At which share of Nb replaced by W does Nb (bcc) have a mean nearest-neighbour distance of 2.7792 Å? A deviation of up to 0.0050 Å is accepted. The search uses PBE calculations run in VASP 6.6.1. Only the settings 0, 25, 50, 75 and 100 % are available for runs.

The search starts at 50 %. The result is 2.8036 Å. This value is too high. One run does not show which way to go. A second run is therefore made at 75 %. It gives 2.7793 Å. This value is within the tolerance around the target of 2.7792 Å. The search is complete after two runs.